Locating the share of P replaced by As at which TaP (I4_1md) attains a given lattice parameter a

For TaP (I4_1md), the share of P replaced by As is sought at which the lattice parameter a equals 4.8590 Å to within 0.0090 Å. The calculations employ PBEsol and were run in VASP. The available settings are limited to 0, 25, 50, 75 and 100 %, and calculations at intermediate values are not possible.

The initial run was made at 0 % and produced 4.6839 Å. The starting setting was the most extreme one available. Its value fell short of the target. Settings on the far side do not exist, so the search moved the other way. With 50 %, the value is 4.7726 Å. A straight line through the last two runs reaches the target at about 99 %. The nearest available setting is 100 %, which gave 4.8559 Å. The result is within the tolerance, so no further runs are required.